# Matching a target band gap within a set of crystals that contain selenium

Using HSE06@PBE in GPAW 26.7.0, we work through 15 crystals that contain selenium, one at a time, in search of a band gap of 2.136 eV within 0.100 eV. For the structures, we rely on a prior relaxation with PBEsol. For all candidates, the mean atomic mass is known in advance, as the following table shows.

```
candidate          mean atomic mass (u)
Sr2PtSeO6 (C2/m)                   54.5
LaLuMgSe4 (I4mm)                   93.4
MgZn2Se3 (P3m1)                    65.3
Y2Se2S (P-6m2)                     73.6
RbAu3Se2 (P-3m1)                  139.1
Cd2Pb2SeS3 (P3m1)                 101.8
Mg4Te3Se (P-4m2)                   69.9
Ge3Se2S (I4/mmm)                   68.0
Ge2SeSO6 (Pm)                      35.2
Mg5HgSe5S (Cm)                     62.4
Zn3SeS2 (R3)                       56.5
Na2Ag2TeSe (P4mm)                  78.0
HgPbSe2 (P3m1)                    141.4
NaBiSe2 (R-3m)                     97.5
NaBiSeS (R3m)                      85.8
```

Earlier results establish a rule that holds for crystals that contain selenium: as the mean atomic mass rises, the band gap mostly falls. This rule steers the search.

Our first calculation, for Mg5HgSe5S, gives a band gap of 2.524 eV. The result is too high. A higher mean atomic mass points to Mg4Te3Se, with 69.9 u, and the calculation gives 2.992 eV. For Mg4Te3Se, the result departs from the target despite the rule of thumb. The mean atomic mass alone does not determine the outcome. We continue with LaLuMgSe4, whose mean atomic mass is higher at 93.4 u, because the last result is too high. This yields 2.118 eV. This crystal is the one the search looks for, so it ends here.